Using PBEsol in VASP 6.6.1, we calculate the density of 9 crystals of space group C2/m one by one until a value of 7.4 g/cm³, within 0.3 g/cm³, is found.

The known values of the mean atomic mass for all candidates are collected in the table below.

| candidate | mean atomic mass (u) |
|---|---|
| NaLiCO3 | 15 |
| CdN4 | 34 |
| Ca2MgC3N6 | 19 |
| Hf2W3Si10 | 79 |
| Mg6SbAsP2 | 40 |
| Ta2Nb3VC6 | 64 |
| In2BiSbSe4 | 110 |
| Al8Sn3C3 | 43 |
| Gd2AlGaO6 | 51 |

The search is guided by a trend seen in earlier results for crystals of space group C2/m, namely that those with a higher mean atomic mass mostly also have a higher density. Our first calculation is for Hf2W3Si10, and the result is 9.2 g/cm³. Since the value is too high, we choose Ta2Nb3VC6, which has a lower mean atomic mass of 64 u. The calculation yields 9.9 g/cm³. With Ta2Nb3VC6 the value moves away from the target, which shows that the mean atomic mass is not the only factor. We carry on with the search. To bring the value down, the next candidate is Mg6SbAsP2, with a lower mean atomic mass, namely 40 u. Its result is 2.9 g/cm³. Drawing a straight line through the last two results, we expect the target near a mean atomic mass of 55 u. The closest remaining candidate is Gd2AlGaO6 (51 u), which yields 7.3 g/cm³. The result agrees with the target within the tolerance, so the search ends with this crystal.